We want to find the biaxial strain in the (010) plane that brings the volume per atom of TiMo6 (Fmmm) to 15.555 Å³, give or take 0.020 Å³, using EAM in LAMMPS. Runs can be done at -2.4, -1.6, -0.8 and 0 %, but not at any setting in between or beyond.

We start at 0 % and get 15.859 Å³. So far the value is too high. Since stretching a crystal usually gives it more volume, the next setting to try is -0.8 %, which gives 15.708 Å³. Drawing a straight line through the last two points puts the target near -1.61 %, so we run at -1.6 %, the closest setting available, and get 15.556 Å³. This result is close enough, so no further runs are needed.